### Finding the pressure that gives Si3N4 (P6_3/m) a chosen lattice parameter c

I looked for the pressure at which the lattice parameter c of Si3N4 (P6_3/m) reaches 2.8540 Å, within 0.0030 Å, by calculating it with MACE-MPA-0 in MACE 0.3.16. Only 0, 5, 10 and 20 GPa can be used as settings.

At 5 GPa, the first calculation yields 2.8995 Å.
At this point the result was too high. It is known that pressure usually shortens the lattice parameters, so the next run used 10 GPa and gave 2.8834 Å.
A straight line through the last two runs reaches the target at about 19.1 GPa. The nearest available setting is 20 GPa, which gives 2.8560 Å.
This falls within the tolerance, which ends the search after three runs.